## Finding the biaxial strain in the (0001) plane that gives VMoSe2S2 (P-6m2) a target volume per atom

The aim of this search is to find the biaxial strain in the (0001) plane at which the volume per atom of VMoSe2S2 (P-6m2) reaches 18.5 Å³, within 0.1 Å³. The question is answered with PBE+D3(BJ) calculations in VASP. The calculations are possible at the settings -1.2, 0, +1.2 and +2.4 % and at no others.

At +2.4 %, the first run gives a value of 18.9 Å³. So far the value is too high. Since stretching a crystal usually gives it more volume, the next setting should lie on the side that corrects this, and 0 % was chosen. It gave 18.2 Å³. The last two runs define a straight line that crosses the target at about +1.0 %. Of the available settings, +1.2 % is closest, and it yields 18.5 Å³. With this result the target of 18.5 Å³ is met within the tolerance, and the search ends.